Using PW91 in SIESTA, we calculate the lattice parameter c of YIn3N4 (R-3m) at several settings of the share of In replaced by Al, looking for the one that gives 30.3723 Å within 0.1000 Å. Runs are available at 0, 33.3, 50, 83.3 and 100 % and at no other settings.

Our starting point is 33.3 %, which gives 31.8235 Å.

The value is above the target, but a single run does not show the direction. A second run at 83.3 % gives 30.4194 Å.

That result is close enough to 30.3723 Å, and we can stop.